Finding the biaxial strain in the (001) plane that gives MgNi3C (Pm-3m) the wanted mean nearest-neighbour distance

The goal is a mean nearest-neighbour distance of 2.035 Å for MgNi3C (Pm-3m), within 0.001 Å. We vary the biaxial strain in the (001) plane and calculate each setting with SevenNet-0 in SevenNet. We can run the calculations only at -2.4, -1.6, -0.8 and 0 %.

We begin with 0 %, which gives 2.064 Å. The current value is too high. Physics tells us that stretching a crystal usually moves its atoms apart. On that basis we pick −0.8 % next and get 2.054 Å. A straight line through the last two runs reaches the target at about −2.32 %. The nearest available setting is −2.4 %, which gives 2.035 Å. This meets the target of 2.035 Å within the tolerance, which ends the search after three runs.